### A search among crystals that contain lithium for a crystal with a given elastic constant C11

We look for a crystal among 11 crystals that contain lithium whose elastic constant C11 is 111 GPa, to within 3 GPa. Each candidate is calculated separately with PBE, using GPAW 26.7.0. The table below lists the volume per atom of each candidate, known from earlier calculations.

\begin{tabular}{lr}
\hline
candidate & volume per atom (Å³) \\
\hline
Li3Bi (P6\_3/mmc) & 21.3 \\
Li3Sb (Fm-3m) & 17.6 \\
LiGa2Pd (Heusler) & 14.8 \\
LiInS2 (I-42d) & 23.4 \\
NaLiSe (half-Heusler) & 22.8 \\
LiGa2Pt (Heusler) & 14.8 \\
LiIn2Rh (Heusler) & 17.4 \\
LiGa2Ni (Heusler) & 13.1 \\
Li6NiCl8 (Fm-3m) & 18.1 \\
LiInTe2 (I-42d) & 33.9 \\
Li2LaAl (Heusler) & 21.4 \\
\hline
\end{tabular}

Earlier results for crystals that contain lithium show that those with a larger volume per atom mostly have a lower elastic constant C11. This guides the choice of the next candidate.

1. For LiGa2Pt, the first candidate, the elastic constant C11 is 120 GPa.
2. That is too high, so a crystal with a larger volume per atom is next: LiIn2Rh, with a volume per atom of 17.4 Å³. It gives 112 GPa.

The search is complete: this is the crystal we were after, found after two runs.